For YNbO4 (P-4m2), the task is to tune the pressure until the lattice parameter c is 5.2636 Å to within 0.0040 Å. The calculations were done with PBEsol in the unnamed plane-wave code. Keep in mind that runs are only possible at 0, 2, 4 and 6 GPa, so the answer has to be one of those settings.

I started at 0 GPa and got 5.3484 Å. The value so far is too high. Since pressure usually shortens the lattice parameters, the next setting to try is 2 GPa, which gave 5.3190 Å. The linear estimate from the last two runs is about 5.8 GPa. I used the nearest available setting, 6 GPa, and got 5.2661 Å. That's within the tolerance, so the search is done.